You want to know which of 9 crystals of space group P6_3mc that contain carbon comes to a density of states near the Fermi level of 0.422 states/eV per atom, give or take 0.020 states/eV per atom. I work through them one at a time with PBEsol in GPAW.

Here is the volume per atom for each candidate, as known from earlier calculations.

```
candidate  volume per atom (Å³)
ScTaInC                    16.3
NbSiC2                     12.2
TiC                        11.5
NbC                        12.8
Ge3C                       17.1
WC                         12.4
TiRuCN                     10.1
RuWCN                      10.2
CrRuCN                      8.9
```

For crystals of space group P6_3mc that contain carbon, earlier results show the density of states near the Fermi level mostly falling as the volume per atom rises. I use this to pick the next candidate.

The first candidate is CrRuCN, with a density of states near the Fermi level of 0.678 states/eV per atom. The value is too high. Next is WC, with a larger volume per atom of 12.4 Å³, and it gives 0.415 states/eV per atom. This meets the target 0.422 states/eV per atom within the tolerance, and the search ends with this crystal.